Calculations with PBEsol in Quantum ESPRESSO are used to identify which of 8 crystals that contain indium has a formation energy of -0.78 eV/atom, within 0.09 eV/atom. The candidates are treated one at a time. The volume per atom of each candidate is known from earlier calculations and is listed below.

```
candidate	volume per atom (Å³)
In5Sb4N (R3m)	30.489
InBSbP (R3m)	21.477
InIO3 (P6_3)	15.130
InCuO2 (P4mm)	11.945
VInAgF6 (F-43m)	16.828
AlGaIn2P4 (R3m)	22.789
Hf2In2O7 (C2/m)	14.920
Sc4InBN6 (Cm)	11.215
```

Earlier results for crystals that contain indium show that those with a larger volume per atom mostly have a higher formation energy. This guides the choice of candidates. A first calculation for In5Sb4N yields 0.15 eV/atom. This is too high, so a crystal with a smaller volume per atom is taken next: AlGaIn2P4, whose volume per atom is 22.789 Å³. It gives -0.32 eV/atom. A straight line through the last two results puts the target at a volume per atom of about 15.253 Å³. Of the remaining candidates, InIO3 comes nearest (15.130 Å³), and it gives -0.51 eV/atom. As the value exceeds the target, the next candidate is chosen with a smaller volume per atom. This is InCuO2 (11.945 Å³), which yields -0.76 eV/atom. The search is complete, since this crystal meets the target, -0.78 eV/atom.